For MoSi2 (I4/mmm) we ask which biaxial strain in the (001) plane gives an in-plane stress of -10.011 GPa within 1.000 GPa. The answer comes from a series of PBEsol calculations carried out in the unnamed code. Our choice is restricted to -2.4, -1.2, +1.2 and +2.4 %, because these are the only settings at which a run can be done.

We start at -2.4 % and obtain -13.162 GPa. At this point the value is too low. Recall that more stretching needs more tensile stress. Following this, we move to +1.2 %, which gives 5.718 GPa.

Since the results at -2.4 % and +1.2 % are on opposite sides of the target, the next run is at -1.2 %, in between. It gives -6.303 GPa. The target of -10.011 GPa falls between the results for -2.4 % and -1.2 %, but both miss it by more than the tolerance. Of the two, -2.4 % is closer, giving -13.162 GPa. Interpolating linearly between them, we would reach -10.011 GPa at about -1.8 %.